The question considered here is which biaxial strain in the (001) plane gives MnFeNi2 (I-4m2) a Fermi velocity of 2.154 ×10⁵ m/s, to within 0.010 ×10⁵ m/s. It is answered with PBEsol calculations carried out in FLEUR MaX-R8.1. The set of settings at which calculations were possible is limited to 0, +1.2, +2.4 and +3.6 %.

A first run is made at +1.2 %, giving 2.314 ×10⁵ m/s. Being too high, the first value calls for a second run, since the appropriate direction cannot be inferred from one result. At +3.6 %, the value is 2.152 ×10⁵ m/s. The target is thus reached within the tolerance, and the search ends here. The runs, when interpolated, suggest that the value would equal 2.154 ×10⁵ m/s exactly at about +3.57 %.